### Dependence of the density of Zn2SeS (P3m1) on the biaxial strain in the (0001) plane

Calculations with r2SCAN, performed in VASP, are used to find the biaxial strain in the (0001) plane at which Zn2SeS (P3m1) has a density of 4.86 g/cm³, allowing a deviation of 0.01 g/cm³. Calculations are available only at the settings -1.6, -0.8, 0, +0.8 and +1.6 %.

At +1.6 %, the first calculation yields 4.65 g/cm³. The value so far is too low. Since stretching a crystal usually lowers its density, the next run used 0 %, which gave 4.75 g/cm³. From the last two runs, a linear estimate puts the target at roughly -1.76 %. At -1.6 %, the nearest setting available, the result is 4.86 g/cm³. The result falls within the tolerance, which ends the search after three runs.